A search among crystals of space group Pm-3m for a crystal with a given maximum zone-centre phonon frequency without LO shift

The task is to find, among 17 crystals of space group Pm-3m, a crystal with a maximum zone-centre phonon frequency without LO shift of 542 cm⁻¹ to within 10 cm⁻¹. Each candidate is calculated in turn with SevenNet-l3i5 in SevenNet 0.13.0. Earlier calculations provide the volume per atom for every candidate, as summarised below.

```
candidate  volume per atom (Å³)
Sc3ZnO                   16.845
NbMo3N4                  10.466
Sc3CuO                   16.165
GaW3C                    14.450
Y3TiN4                   13.606
ScGa3N4                  10.376
VNi3N                    10.359
W3SnC                    15.292
LaHo3N4                  15.621
VAl3N                    12.893
Ho3ScN4                  13.853
Hf3InN4                  12.058
LaB6                     10.251
Ti3AlN                   14.086
Ti3CoSi8                 16.441
Ca3MgO                   25.450
Nb4CN3                   11.111
```

Previous results for crystals of space group Pm-3m suggest that their maximum zone-centre phonon frequency without LO shift mostly falls as the volume per atom rises, being lower where the volume per atom is larger. This relation guided which candidates were tried. The first candidate is LaB6, whose maximum zone-centre phonon frequency without LO shift comes out as 1254 cm⁻¹. To bring the result down, we choose a crystal with a larger volume per atom, Ca3MgO at 25.450 Å³, which gives 231 cm⁻¹. With the result too low, the search moves to Sc3ZnO, whose volume per atom of 16.845 Å³ is smaller, and obtains 350 cm⁻¹. The value falls short of the target, so the next candidate has a smaller volume per atom. This is Y3TiN4, with 13.606 Å³, and it gives 465 cm⁻¹. A linear estimate from the last two results places the target near a volume per atom of 11.437 Å³, so we take Nb4CN3, the closest remaining candidate at 11.111 Å³, which yields 499 cm⁻¹. This is too low, so a crystal with a smaller volume per atom comes next: ScGa3N4, whose volume per atom is 10.376 Å³. It gives 545 cm⁻¹. The search thus ends with this crystal as the one that was sought.